Among 8 sheets that contain iodine, one with an electron affinity within 0.06 eV of 4.48 eV is sought. Calculations with r2SCAN+rVV10 in VASP 6.6.1 are run for one candidate at a time.

Listed below is the band gap of the candidates, as found in earlier calculations.

```
candidate          form  band gap (eV)
Mg3ICl5        2 layers           5.62
PbIF           2 layers           2.45
ZrI2       single layer           0.54
CdI2           3 layers           2.77
PbI2           2 layers           2.83
GeI2           3 layers           2.27
TlI            3 layers           2.57
ZrIN           2 layers           0.99
```

The choice of candidates follows a pattern seen in earlier results for sheets that contain iodine: a larger band gap mostly comes with a smaller electron affinity.

First in line is CdI2, with an electron affinity of 3.82 eV. With the result too low, ZrIN follows, having a smaller band gap of 0.99 eV. It gives 4.44 eV. That makes it the crystal sought, and the search stops after two runs.